# Search among crystals that contain gallium for a target formation energy

Among 12 crystals that contain gallium, one with a formation energy of −0.3697 eV/atom, within 0.0400 eV/atom, is sought. The formation energy is calculated for one candidate after another with PBEsol in VASP 6.6.1.

For each candidate, the volume per atom from earlier calculations is shown in the table.

| candidate | structure | volume per atom (Å³) |
|---|---|---|
| Ga2InP3 | R3 | 21.8 |
| YAl4Ga3N8 | Pm | 11.6 |
| YAl2Ga4InN8 | Pm | 12.4 |
| GaIn3BiP3 | Pmm2 | 26.5 |
| GaInTe2 | I4/mcm | 28.5 |
| AlGaInAs3 | Pm | 24.5 |
| Ga2InSbAs2 | Imm2 | 26.3 |
| Al4GaSb5 | Cm | 29.2 |
| Ga2Sb3AsN4 | Imm2 | 16.8 |
| Al3GaIn6B2Sb12 | P1 | 29.6 |
| AlGaPN | Pmm2 | 15.1 |
| GaSe | I4/mmm | 19.9 |

The choice is guided by earlier results for crystals that contain gallium, in which those with a larger volume per atom mostly have a higher formation energy. For Al3GaIn6B2Sb12, taken first, the formation energy is found to be 0.0942 eV/atom. The value lies above the target. The next candidate, Ga2InP3, has a smaller volume per atom (21.8 Å³) and yields −0.3074 eV/atom. Linear estimation from the last two results gives a volume per atom of about 20.6 Å³. The nearest remaining candidate, GaSe (19.9 Å³), is calculated and gives −0.3966 eV/atom. The target is met by this crystal, so no further candidates are examined.